Finding the pressure that gives CaHfSO2 (P4/mmm) its wanted maximum zone-centre phonon frequency without LO shift

We ask at which pressure the maximum zone-centre phonon frequency without LO shift of CaHfSO2 (P4/mmm) reaches 611 cm⁻¹, within 4 cm⁻¹, and answer this with calculations using PBE in VASP 6.6.1. We restrict the runs to 0, 3, 6 and 9 GPa, and no intermediate settings are computed.

The first run, at 3 GPa, gives 559 cm⁻¹.

The first value is too low, but the way up is not yet clear. A run at 0 GPa gives 529 cm⁻¹.

The linear estimate from the last two runs points to about 8.2 GPa. We run the nearest available setting, 9 GPa, and obtain 613 cm⁻¹.

With this result inside the tolerance, the search concludes.